# The mean nearest-neighbour distance of Al3Ga4P7 (R3m) and the biaxial strain in the (0001) plane needed to hit the target

To see where the mean nearest-neighbour distance of Al3Ga4P7 (R3m) comes to 2.3830 Å within 0.0009 Å, I varied the biaxial strain in the (0001) plane and calculated each case with PET-OMat-S in UPET 0.3.1. I can't choose the setting freely. The runs can be done at -1, 0, +1 and +2 % and at no other values.

I started at +2 % and got 2.3862 Å. The last result was too high, and since stretching a crystal usually moves its atoms apart, +1 % was the sensible next setting. That run gave 2.3855 Å. Still not far enough, so I pushed on to 0 %, which gave 2.3829 Å. This is close enough to 2.3830 Å, and the search ended with that run.